The search asks which of 11 crystals of space group I-4m2 that contain phosphorus has a formation energy of −0.4791 eV/atom, within 0.0200 eV/atom. The formation energy is calculated with PBEsol in GPAW 26.7.0, one candidate at a time. Earlier calculations give the volume per atom of each candidate, and these values are listed in the following table.

```
candidate  volume per atom (Å³)
CaMnFeP2                 14.221
Al2InAsP2                22.811
CaNiAuP2                 16.216
CaNiCuP2                 14.418
Al3As2P                  22.118
Al2InAs2P                23.645
BaNbMnP2                 20.143
CaNiAgP2                 16.009
CaCoNiP2                 13.777
In2BAsP2                 20.768
CaMnCoP2                 14.124
```

Among crystals of space group I-4m2 that contain phosphorus, earlier results indicate that a larger volume per atom mostly goes with a higher formation energy, so the search was steered by the volume per atom of each candidate.

The search begins with CaMnCoP2, and the calculation gives −0.9265 eV/atom.

The result is too low. A crystal with a larger volume per atom is chosen next, namely BaNbMnP2, with 20.143 Å³, and the calculation gives −0.8196 eV/atom.

Since the value lies below the target, the search moves to a larger volume per atom and takes Al2InAsP2 (22.811 Å³), which yields −0.4033 eV/atom.

Drawing a straight line through the two most recent results places the target near a volume per atom of 22.325 Å³. The nearest remaining candidate is Al3As2P (22.118 Å³), which yields −0.4746 eV/atom.

With this the search ended, since this crystal meets the target of −0.4791 eV/atom, after four runs in total.